## Matching a wanted band gap within crystals that contain magnesium

This section looks for a band gap of 4.2 eV, within 0.2 eV, among 13 crystals that contain magnesium. We compute the band gap of each candidate separately, with PBE in SIESTA 5.4.2. Before these calculations, the structures were relaxed with a different method, PBEsol.

The known mean atomic mass of the candidates is as follows.

| candidate | structure | mean atomic mass (u) |
|---|---|---|
| MgBe2N2 | P-3m1 | 14 |
| Mg4Ta2O9 | P-3c1 | 40 |
| Mg2ZnPt | P4/mmm | 77 |
| MgTi2O4 | spinel | 26 |
| MgHg2 | C2/m | 142 |
| MgZn2CdO4 | Amm2 | 41 |
| Mg2GeSnN4 | Pc | 37 |
| Mg2Zn3SeS4 | R3m | 45 |
| MgCr2O4 | spinel | 27 |
| MgZnSn2O4 | P3m1 | 49 |
| MgMn4CuO8 | F-43m | 31 |
| Mg4ZnO5 | C2/m | 24 |
| LaMg2Mn | P4/mmm | 61 |

For crystals that contain magnesium, a higher mean atomic mass mostly goes with a smaller band gap. The search uses this trend to pick candidates.

The search begins with Mg2ZnPt, which gives a band gap of 0.0 eV. This is too low. So a crystal with a lower mean atomic mass is next: Mg4ZnO5, with a mean atomic mass of 24 u. It gives 3.6 eV. By a straight line through the last two results, the target needs a mean atomic mass of about 15 u. We pick MgBe2N2, whose mean atomic mass of 14 u is closest. It gives 4.1 eV. This is the crystal that was looked for. The search took three runs.